Calculations with PBE in Quantum ESPRESSO 7.5 determine the biaxial strain in the (110) plane that brings the volume per atom of Hf4Co7Ge6 (Im-3m) to 14.451 Å³ within 0.030 Å³. Only the settings -1.5, -0.75, 0, +0.75 and +1.5 % are available for runs.

Starting at -1.5 %, the result is 13.877 Å³.

The value so far is too low. Since stretching a crystal usually gives it more volume, the next setting is 0 %, which gives 14.160 Å³.

A straight line through the last two runs reaches the target at about +1.54 %. The nearest available setting, +1.5 %, gives 14.457 Å³.

That matches 14.451 Å³ within tolerance, and the search stops here, after three runs.